For BeTe (zinc blende), the mean nearest-neighbour distance depends on the thickness of a film with (110) faces. We look for the setting that gives 2.378 Å, within 0.001 Å, using PBEsol in the unnamed plane-wave code. The available settings are limited to 5.9, 9.9, 13.9 and 17.8 Å. Other settings cannot be computed.

At 9.9 Å, the starting point, the value comes out as 2.389 Å.

Too high. Since one run gives no direction, the next run is at 5.9 Å, and it yields 2.378 Å.

We are now within the tolerance, and the search is complete.